Calculations with PET-OMat-S in UPET 0.3.1 are made one candidate at a time, to find which of 13 crystals that contain nitrogen has a longitudinal speed of sound of 4.4 km/s, within 0.1 km/s. Already on hand for all candidates is the mean atomic mass, given below.

| candidate | mean atomic mass (u) |
|---|---|
| TiTaN2 (Imm2) | 64 |
| Ti2AlN3 (C2/m) | 27 |
| HfTiNbWN4 (P2/m) | 70 |
| ScInN2 (P4/mmm) | 47 |
| Al4Ga4SbN7 (Cm) | 38 |
| Ta2W3MoN6 (P3m1) | 91 |
| MgZnGeSnN4 (P1) | 42 |
| Ti2TaN3 (R32) | 53 |
| ZnSiN2 (P3m1) | 30 |
| GaInSbN (P4/mmm) | 80 |
| Ga2In3N5 (Cm) | 55 |
| Zr3BiN (Cmcm) | 99 |
| Sc2AlGa3N6 (P2/m) | 34 |

Guided by earlier results for crystals that contain nitrogen, the search relies on the finding that those with a higher mean atomic mass mostly show a lower longitudinal speed of sound. To begin, Ti2TaN3 is calculated. Its longitudinal speed of sound is 7.9 km/s. Above the target, then. Next in line is Zr3BiN, chosen for its higher mean atomic mass of 99 u, and it gives 4.4 km/s. This crystal fits, and the search ends here.